Our aim is a band gap of 2.040 eV for MoO3 (single layer), within 0.020 eV, by choosing the biaxial strain in its plane. We find the right setting through PBE calculations done with Quantum ESPRESSO 7.5. Only the following settings can be computed: 0, +0.5, +1 and +2 %.

A first run at 0 % gives a value of 1.911 eV. Since the first run sat at an extreme setting and gave too low a value, only one direction is left to search. The next run used +1 %. It gave 2.072 eV. Since the target falls between the values at 0 % and +1 %, the next run is at +0.5 %, between these two settings. We obtain 1.992 eV. No available setting meets the target of 2.040 eV. It lies between the results for the neighbouring settings +0.5 % and +1 %, yet both miss it by more than the tolerance. The best we can offer is +1 %, which gives 2.072 eV, and a linear interpolation puts the target at roughly +0.80 %.